This memo describes a search among 14 crystals of space group Pnma for one with a volume per atom of 9.56 Å³, within 0.50 Å³. Candidates are calculated one by one with PBE+U in VASP.

The table below lists the known mean atomic mass for each candidate.

```
candidate  mean atomic mass (u)
GdMgCu5                    71.3
NaMnCuO2                   34.7
LiFeCO4                    19.8
GdTlO2                     98.4
EuTm2O4                    79.1
EuHoReB2                  104.9
EuHo2S4                    87.2
MgCrCoO4                   28.5
CoSO4                      25.8
SrCoGeO4                   40.5
EuMnS2                     67.8
CsMnAsO4                   46.7
GdAlPt                    126.4
TlNiO3                     62.2
```

The selection relies on a trend seen in earlier results for crystals of space group Pnma: those with a higher mean atomic mass mostly have a larger volume per atom.

The first candidate is CoSO4, whose volume per atom comes out as 11.81 Å³.

The result lies above the target, so LiFeCO4 is taken next because of its lower mean atomic mass of 19.8 u. It gives 9.89 Å³.

This is the crystal that was sought, and the search ends.